The aim was to find which of 11 crystals of two elements had a density of 3.681 g/cm³, within 0.400 g/cm³. The density was calculated for one candidate at a time with rSCAN in VASP.

The table below gives the known mean atomic mass of each candidate.

```json
[
  {"candidate": "CsO (Immm)", "mean atomic mass (u)": 74},
  {"candidate": "PtS (P4_2/mmc)", "mean atomic mass (u)": 114},
  {"candidate": "RbO (Immm)", "mean atomic mass (u)": 51},
  {"candidate": "CaO (rock salt)", "mean atomic mass (u)": 28},
  {"candidate": "Si3Ge7 (R3m)", "mean atomic mass (u)": 59},
  {"candidate": "ScPt3 (Cu3Au type)", "mean atomic mass (u)": 158},
  {"candidate": "MoB (Cmcm)", "mean atomic mass (u)": 53},
  {"candidate": "SnS (rock salt)", "mean atomic mass (u)": 75},
  {"candidate": "PdP2 (Pa-3)", "mean atomic mass (u)": 56},
  {"candidate": "TaN (I4_1md)", "mean atomic mass (u)": 97},
  {"candidate": "GeSn (rock salt)", "mean atomic mass (u)": 96}
]
```

Among crystals of two elements, a higher mean atomic mass mostly went with a higher density in earlier results, and the search made use of this.

1. The search began with PdP2, whose density came out as 5.920 g/cm³.
2. This was too high, so a crystal with a lower mean atomic mass came next: CaO, with a mean atomic mass of 28 u. It gave 3.378 g/cm³.

With this, the crystal matching 3.681 g/cm³ had been found, after two runs.